# Target maximum zone-centre phonon frequency without LO shift for SiGe (P2_1/m): search over biaxial strain in the (001) plane

For SiGe (P2_1/m), the biaxial strain in the (001) plane is varied until the maximum zone-centre phonon frequency without LO shift comes to 507 cm⁻¹ within 2 cm⁻¹. Runs use LAMMPS 22 Jul 2025 with Tersoff. Calculations can be run at -2, -1, 0, +1 and +2 % and at no other settings.

The search starts at 0 % with a result of 516 cm⁻¹. The result lies above the target, and a single run gives no direction. The run at +2 % gives 500 cm⁻¹.

A straight line through the last two runs reaches the target at about +1.1 %. The nearest available setting, +1 %, gives 508 cm⁻¹. This meets the target 507 cm⁻¹ within the tolerance. The search ends here, after three runs.